Picking one crystal from crystals with the rock-salt structure by its elastic constant C11

Goal: find which of 15 crystals with the rock-salt structure has an elastic constant C11 of 235.97 GPa, within 20.00 GPa. The elastic constant C11 is calculated for one candidate at a time with PBE in CP2K.

From earlier calculations, volume per atom for each candidate is as follows.

```
candidate  volume per atom (Å³)
InSe                       26.1
CdTe                       29.2
ZnSe                       19.5
CaS                        23.5
PbTe                       35.4
TiC                        10.2
YTe                        29.4
InN                        13.3
LaS                        25.6
InC                        14.3
InS                        23.1
TlI                        45.1
AlAs                       18.7
SnS                        25.5
WC                         10.4
```

Guide for the choice: in earlier results for crystals with the rock-salt structure, volume per atom and elastic constant C11 mostly move in opposite directions, a larger volume per atom with a lower elastic constant C11.

The search begins with WC, whose elastic constant C11 is 766.96 GPa. The value lies above the target. A larger volume per atom is called for, and PbTe, at 35.4 Å³, gives 105.48 GPa. Linear estimate from the last two results: a volume per atom of about 30.5 Å³. Next is YTe (29.4 Å³), the closest left, with 158.22 GPa. A linear estimate from the last two results points to a volume per atom near 20.6 Å³. The closest remaining candidate is ZnSe, at 19.5 Å³, which gives 117.75 GPa. Contrary to the rule of thumb, ZnSe moved away from the target, so the volume per atom is not all that matters. The search continues. To raise the result, the next crystal has a smaller volume per atom: InN, at 13.3 Å³. Its calculation gives 245.21 GPa. Found after five runs: this crystal is within the tolerance of the target value.